The task is to find, among 9 crystals of two elements, one with an effective electron mass of 0.55 mₑ to within 0.01 mₑ. Candidates are calculated one by one with PBEsol in the unnamed code. The following table gives, for each candidate, the band gap as found in earlier calculations.

```
candidate	structure	band gap (eV)
BAs	zinc blende	1.079
ThO2	fluorite	4.402
AlP	zinc blende	1.452
BaSe	rock salt	1.839
Al2O3	R-3c	6.030
SiO2	P4_12_12	5.571
Ga2O3	R-3c	2.695
CaF2	fluorite	7.248
TlCl	rock salt	2.091
```

In earlier results for crystals of two elements, those with a larger band gap have mostly shown a larger effective electron mass. The search makes use of this. The first calculation, for Al2O3, yields 0.38 mₑ. With the result below the target, CaF2 follows, having a band gap of 7.248 eV, which is larger. Its result is 0.55 mₑ. That result is within the tolerance, and this crystal is therefore the one sought.